### Which of the crystals with the antifluorite structure has the wanted longitudinal speed of sound

The task was to find a crystal with a longitudinal speed of sound of 5.11 km/s, within 0.09 km/s, among 8 crystals with the antifluorite structure. Calculations used r2SCAN+D3(BJ) in GPAW 26.7.0, one crystal after another.

We started from earlier results. The table gives the mean nearest-neighbour distance for each candidate.

```json
[
  {"candidate": "Rb2Se", "mean nearest-neighbour distance (Å)": 3.458},
  {"candidate": "Mg2Sn", "mean nearest-neighbour distance (Å)": 2.908},
  {"candidate": "Mg2Pb", "mean nearest-neighbour distance (Å)": 2.935},
  {"candidate": "Li2S", "mean nearest-neighbour distance (Å)": 2.450},
  {"candidate": "Li2Se", "mean nearest-neighbour distance (Å)": 2.575},
  {"candidate": "Rb2S", "mean nearest-neighbour distance (Å)": 3.339},
  {"candidate": "Rb2Te", "mean nearest-neighbour distance (Å)": 3.673},
  {"candidate": "Li2Te", "mean nearest-neighbour distance (Å)": 2.799}
]
```

For crystals with the antifluorite structure, earlier data linked mean nearest-neighbour distance and longitudinal speed of sound. A larger mean nearest-neighbour distance mostly came with a lower longitudinal speed of sound. That guided which candidate we tried.

1. Li2S was calculated first. The longitudinal speed of sound was 7.39 km/s.
2. The result was above the target. We chose Mg2Pb, whose mean nearest-neighbour distance was larger at 2.935 Å. It gave 4.04 km/s.
3. A linear estimate placed the target at a mean nearest-neighbour distance of about 2.780 Å. Among the remaining crystals, Li2Te was closest at 2.799 Å. It came out at 4.00 km/s.
4. This time the rule of thumb failed. Li2Te was further from the target. So mean nearest-neighbour distance was not all that counted, and we continued. Since the result falls short, the next pick has a smaller mean nearest-neighbour distance: Li2Se at 2.575 Å, yielding 5.09 km/s.

The crystal matched the target. We stopped here.